This section searches 9 crystals that contain zinc for one whose longitudinal speed of sound is 7.3 km/s, within 0.1 km/s. Each candidate is calculated separately with PET-OMat-S in UPET.

Known values of the mean atomic mass for all candidates are given in the table.

| candidate | structure | mean atomic mass (u) |
|---|---|---|
| MgZnTeSe | Cc | 74.1 |
| MgZn2HgTe4 | Cm | 108.3 |
| MgZnCd2Se4 | Imm2 | 78.8 |
| ZnAg2Au | Pmm2 | 119.5 |
| Zn5CdSeS5 | P3m1 | 56.5 |
| ZnWSe4 | Pnc2 | 94.2 |
| MgZnO2 | P4/mmm | 30.4 |
| Zn5HgS6 | Pm | 60.0 |
| ZnHgSe2 | P-4m2 | 106.0 |

The choice was guided by a trend found in earlier results for crystals that contain zinc: where the mean atomic mass is higher, the longitudinal speed of sound is mostly lower.

The first candidate is MgZnTeSe, with a calculated longitudinal speed of sound of 4.0 km/s.

The value falls short of the target. The next candidate therefore has a lower mean atomic mass: MgZnO2, at 30.4 u, which gives 7.3 km/s.

Its value lies within the tolerance, and it is thus the crystal sought.